The task is to pick from 8 films that contain germanium the one whose work function is 3.354 eV, to within 0.030 eV. Each candidate in turn is calculated with PBEsol, using the unnamed plane-wave code. Each candidate's mean nearest-neighbour distance, taken from earlier calculations:

```
candidate        crystal structure    film  mean nearest-neighbour distance (Å)
CoNiSiGe(001)                 P2_1   4.5 Å                                 2.32
Ti2SiGe(010)                  C2/m   5.4 Å                                 2.62
Th3Ge2(101)                 P4/mbm   7.3 Å                                 2.87
TiGe2(100)                    Fddd   3.7 Å                                 2.52
NiPt5SiGe3(010)               Amm2   6.9 Å                                 2.40
VW3Si6Ge2(100)                C2/m  11.8 Å                                 2.55
ThCu2Ge2(100)               I4/mmm   6.2 Å                                 2.54
HfTiGe2(010)                P2_1/m   7.6 Å                                 2.57
```

In films that contain germanium, a larger mean nearest-neighbour distance tends to come with a smaller work function. Earlier results show this, and it steers the next pick.

First comes CoNiSiGe(001), with a result of 4.625 eV.

The value is too high. Next comes Ti2SiGe(010), whose mean nearest-neighbour distance is larger, at 2.62 Å. It gives 4.122 eV.

This lies above the target. We move to a larger mean nearest-neighbour distance and pick Th3Ge2(101) (2.87 Å). It gives 3.341 eV.

So this crystal is the one. The search took three runs.